The question was which of 12 crystals that contain calcium had a minimum direct gap of 0.993 eV, within 0.100 eV. The minimum direct gap was calculated for one candidate at a time with HSE06 in VASP. The calculations used structures previously relaxed with PBEsol.

For all candidates, the mean atomic mass was known beforehand:

| candidate | structure | mean atomic mass (u) |
|---|---|---|
| CaTi2PbO6 | Pmm2 | 43.90 |
| CaZnCdO3 | P3m1 | 44.31 |
| CaHfN2 | I4_1/amd | 61.65 |
| Ca2ZrTiO6 | Fm-3m | 31.52 |
| CaH12Br2O6 | P321 | 14.67 |
| CaHf2ZnO6 | P4/mmm | 55.84 |
| Sr2CaTi3O9 | P4/mmm | 33.53 |
| Ca2NCl | R-3m | 32.40 |
| Sr2CaMoO6 | Fm-3m | 40.73 |
| Ca6As2Br3Cl3 | Pmmm | 52.60 |
| BaCaZrTiO6 | F-43m | 41.25 |
| Ca2TiSnO6 | P4mm | 34.27 |

The choice of candidates followed earlier results for crystals that contain calcium, in which a higher mean atomic mass mostly came with a smaller minimum direct gap.

The calculation for Ca2TiSnO6, the starting candidate, gave 4.170 eV. To bring the value down, CaHf2ZnO6 was calculated next, its mean atomic mass being 55.84 u and thus higher. The result was 1.696 eV. The result was too high, so a crystal with a higher mean atomic mass was taken next: CaHfN2, whose mean atomic mass is 61.65 u. It gave 1.045 eV. With this result the crystal sought was found, and no further candidates were calculated.